Locating a target substitution energy among gallium-doped crystals

For a set of 10 gallium-doped crystals, a candidate with a substitution energy of 0.49 eV, within 0.10 eV, was sought. The calculations were performed with the unnamed plane-wave code and HSE06, one candidate at a time. For each candidate, the distance to the site's neighbours obtained in earlier calculations is summarized in the table below.

| candidate | crystal structure | defect | mean distance to neighbours (Å) |
|---|---|---|---|
| Ru2B3 | P6_3/mmc | Ga-doped, cell of 40 atoms | 2.321 |
| Al2Ru | Fddd | Ga-doped, cell of 48 atoms | 2.643 |
| AlCu | C2/m | Ga-doped, cell of 30 atoms | 2.744 |
| In2Pt | antifluorite | Ga-doped, cell of 24 atoms | 2.686 |
| InBiO3 | R3c | Ga-doped, cell of 40 atoms | 2.058 |
| MgSe | wurtzite | Ga-doped, cell of 48 atoms | 2.629 |
| CoSi2 | fluorite | Ga-doped, cell of 24 atoms | 2.491 |
| RhSn2 | I4/mcm | Ga-doped, cell of 24 atoms | 3.178 |
| Mo3Sn | Pm-3n | Ga-doped, cell of 32 atoms | 2.768 |
| Ca2Sn3O8 | C2/m | Ga-doped, cell of 26 atoms | 1.993 |

For gallium-doped crystals, earlier results indicate that the substitution energy is mostly lower when the distance to the site's neighbours is larger. This relation was applied in selecting the candidates.

Initially, Ga-doped MgSe was calculated, and its substitution energy was found to be 2.68 eV. A crystal with a larger distance to the site's neighbours was required, since the result was too high. For Ga-doped RhSn2, with 3.178 Å, the calculation yielded -0.04 eV. The result lay below the target. Accordingly, a candidate with a smaller distance to the site's neighbours was selected, namely Ga-doped Mo3Sn (2.768 Å), which gave -0.95 eV. The value for Ga-doped Mo3Sn runs against the assumed trend and lies further from the target, which shows that more than the distance to the site's neighbours is involved. Further candidates were considered. A crystal with a smaller distance to the site's neighbours was required, since the result was too low. For Ga-doped Al2Ru, with 2.643 Å, the calculation yielded 0.44 eV. With 0.44 eV, Ga-doped Al2Ru satisfies the target of 0.49 eV, and the search was concluded after four runs.